**Crystals of space group R3 that contain sulfur: screening by band gap**

The aim is to find which of 11 crystals of space group R3 that contain sulfur has a band gap of 0.628 eV, within 0.040 eV. The band gap is calculated for one candidate at a time with PBE+D3(BJ) in GPAW. For each candidate, the volume per atom has been determined in earlier calculations:

```
candidate,volume per atom (Å³)
Sn3SeS5,22.96
Pt3Se4S2,18.89
ZrHfTiS6,20.47
TaVH2S6,15.13
Li3SI,20.05
TaNbH2S6,16.06
Li2NbPS6,19.46
TaSbH2S6,17.52
Sn3Se4S2,24.46
Pt3Se5S,19.36
Hf3TeS5,23.33
```

For crystals of space group R3 that contain sulfur, a larger volume per atom has in earlier results usually been accompanied by a larger band gap. The next candidate was selected accordingly. For the first candidate, ZrHfTiS6, the band gap comes out as 0.321 eV. The result lies below the target, so Hf3TeS5, whose volume per atom is larger at 23.33 Å³, is calculated next. It yields 0.591 eV. Its value lies within the tolerance, and it is thus the crystal sought.